To find which of 13 crystals of four elements reaches an effective electron mass of 0.526 mₑ (within 0.030 mₑ), I ran r2SCAN in the unnamed code on one candidate after another. All geometries had been relaxed with PBEsol before I ran these calculations.

Earlier calculations give the band gap of each candidate, listed in the table below.

| candidate | structure | band gap (eV) |
|---|---|---|
| LuScGe2O7 | C2 | 4.69 |
| Ba2CaZr3O9 | Cmmm | 3.81 |
| ScZnInO4 | R3m | 2.35 |
| Zn5TeSe2S2 | Imm2 | 1.71 |
| BaCaSn2O6 | Pm | 1.94 |
| LuScGa2O6 | Cm | 3.15 |
| ZnCd2HgSe4 | Cm | 0.34 |
| GaInC3N6 | R3c | 2.48 |
| AlGa2In2As5 | R3m | 0.54 |
| BaCaZr2O6 | Pm | 3.72 |
| Li4AgBr2Cl3 | Immm | 3.59 |
| MnCd2SiO6 | Fm-3m | 0.90 |
| SrSc2ZrO6 | R32 | 3.72 |

For crystals of four elements, earlier results show that those with a larger band gap mostly have a larger effective electron mass, so I used that to guide the choice.

For Zn5TeSe2S2, my first candidate, the effective electron mass is 0.152 mₑ. That is too low. The next candidate has a larger band gap. It is BaCaZr2O6, at 3.72 eV, and it gives 0.610 mₑ. A linear estimate from the last two results gives a band gap of roughly 3.35 eV, so I went with LuScGa2O6 (3.15 eV), the closest left, and got 0.365 mₑ. Fitting a straight line to the last two results, the target should be at a band gap of roughly 3.52 eV. The closest remaining candidate is Li4AgBr2Cl3 (3.59 eV), which gives 0.533 mₑ. That matches 0.526 mₑ, so this is the crystal I was after, found in four runs.